I looked for a crystal among 8 crystals of space group R3m whose band gap is 1.1 eV, allowing 0.1 eV either way, using PBE+D3 in SIESTA on one candidate at a time. The crystal structures were relaxed beforehand with PBE+D3(BJ), not with the method used here.

For each candidate the table gives the known mean atomic mass.

```
candidate	mean atomic mass (u)
K4PbTeC	71.9
CaMgPI	55.6
Ga4TeSe2S	74.6
CaMgPCl	32.7
K4PbCS	58.2
CaMgPBr	43.8
GaInSeS	73.9
Bi3SbTe6	151.4
```

For crystals of space group R3m, earlier results suggest that the band gap is mostly smaller when the mean atomic mass is higher. I pick the next candidate with this in mind.

1. For CaMgPCl, the first candidate, I get 1.9 eV.
2. To bring the value down I go to a higher mean atomic mass: Ga4TeSe2S at 74.6 u gives 0.6 eV.
3. Going by a straight line through the last two results, the target lies near a mean atomic mass of 58.5 u. The closest remaining candidate is K4PbCS, at 58.2 u, which gives 1.0 eV.

The result is close enough to 1.1 eV, which makes this the crystal I was after.